# The distance to the site's neighbours of HfO2 (Pca2_1) as a function of share of Hf replaced by Y, with a search for a target value

For HfO2 (Pca2_1), I want the share of Hf replaced by Y that puts the distance to the site's neighbours at 2.2792 Å, within 0.0020 Å. The runs use PBEsol in the unnamed plane-wave code. My calculations cover 0, 6.25, 12.5 and 25 % and nothing else.

At 6.25 %, the first result is 2.2655 Å. This is below the target, and one run does not show which way to move. A second run at 0 % gives 2.1421 Å. I turn to the other side with 12.5 %, as the last step went the wrong way. This gives 2.2789 Å. That is close enough to the target of 2.2792 Å, and the search ends here.

I collect the runs from this section in the following table, in chronological order.

```
share replaced (%)  mean distance to neighbours (Å)
6.25                                         2.2655
0                                            2.1421
12.5                                         2.2789
```